Calculations with PBE in VASP were made, one candidate at a time, to find which of 17 point defects in crystals that contain aluminium had a maximum gap near the Fermi level of 2.199 eV within 0.100 eV.

For each candidate the change in volume per atom was known from earlier calculations, as listed in the following table.

```
candidate   crystal structure                                                               defect  change in volume (%)
Sc3AlN4                I4/mmm                                            S-doped, cell of 32 atoms                   4.4
GaAlP2                     Cm                                           Ge-doped, cell of 24 atoms                   0.6
AlGa2N3                    R3                                           Ge-doped, cell of 24 atoms                   2.5
Al2GaInSb4              P-4m2                                           Zn-doped, cell of 32 atoms                  -0.4
Sc4Al2InN7                R3m                                                              4.76% O                  -0.2
Al3InAs3P                 R3m                                           Sb-doped, cell of 48 atoms                   1.1
AlGaO3                    R32                                                              16.7% F                  10.0
YSc2AlN4                 P2/m                                           Zr-doped, cell of 32 atoms                  -1.7
LuAl2GaO6                  R3                                           Si-doped, cell of 40 atoms                   0.7
RbAlF4                 P4/mbm                                           Zn-doped, cell of 24 atoms                   2.3
AlGaCu2S4                 I-4                                           Cd-doped, cell of 32 atoms                   2.0
Al2GaIn2N5                R3m                                            C-doped, cell of 30 atoms                   0.4
Al2Os                  I4/mmm  Hg-doped, −1.6% biaxial strain in the (001) plane, cell of 48 atoms                   0.9
Al3Sb2As                 P3m1                                           Te-doped, cell of 36 atoms                   0.6
AlCuS2                  I-42d                                           Si-doped, cell of 32 atoms                   0.4
InAlSb2                 P-4m2                                           Ge-doped, cell of 32 atoms                  -1.4
AlGa2P3                  P3m1                                           Zn-doped, cell of 24 atoms                  -0.3
```

The candidates were ordered using earlier results for point defects in crystals that contain aluminium: in those, a larger change in volume per atom mostly meant a larger maximum gap near the Fermi level.

Te-doped Al3Sb2As came first and gave a maximum gap near the Fermi level of 0.259 eV. Since the value fell short of the target, Ge-doped AlGa2N3, with its larger change in volume per atom of 2.5 %, was taken next, giving 1.937 eV. The value was below the target. A larger change in volume per atom was needed, and S-doped Sc3AlN4, at 4.4 %, gave 0.490 eV. Against the rule of thumb, S-doped Sc3AlN4 took the result further from the target. The change in volume per atom was clearly not the only factor, and the search continued. Since the value fell short of the target, AlGaO3 with 16.7% F, with its larger change in volume per atom of 10.0 %, was taken next, giving 2.206 eV. Its result matched 2.199 eV within the tolerance, which made it the crystal looked for.